# Searching among sheets that contain tin for a given work function

The task is to find which of 10 sheets that contain tin has a work function of 5.22 eV, within 0.04 eV. The work function is calculated with PBEsol in VASP, one candidate at a time. The table below lists the mean nearest-neighbour distance of each candidate, as known from earlier calculations.

```
candidate,mean nearest-neighbour distance (Å)
Nb3SnSe8,2.6005
SiSn2Te4Se2,2.6830
Zr3SnS8,2.5574
Nb2SnS6,2.4922
Ta2SnS6,2.4940
ZrTiSn2Te8,2.8105
V2SnS6,2.3884
Nb3SnS8,2.4727
Sn2Te3Se,2.7624
Zr2Sn2Se5S3,2.5961
```

The choice is guided by what earlier results show for sheets that contain tin: a larger mean nearest-neighbour distance usually comes with a smaller work function. The first candidate is Zr2Sn2Se5S3, whose work function comes out as 6.06 eV. Too high. Following the rule of thumb, we choose Sn2Te3Se, whose mean nearest-neighbour distance of 2.7624 Å is larger, and find 5.09 eV. To bring the value up, we move to a smaller mean nearest-neighbour distance and take SiSn2Te4Se2, at 2.6830 Å. The calculation gives 5.09 eV. The value falls short, so we pick Nb3SnSe8, whose mean nearest-neighbour distance is smaller at 2.6005 Å. It yields 5.13 eV. The search therefore finishes without finding the crystal it was meant to find. From the values obtained and the rule behind the choice of candidates, one expects that crystal to have a mean nearest-neighbour distance in the range from 2.5961 Å to 2.6005 Å. The candidates still untried all lie outside this range. The closest value seen so far is 5.13 eV, obtained for Nb3SnSe8.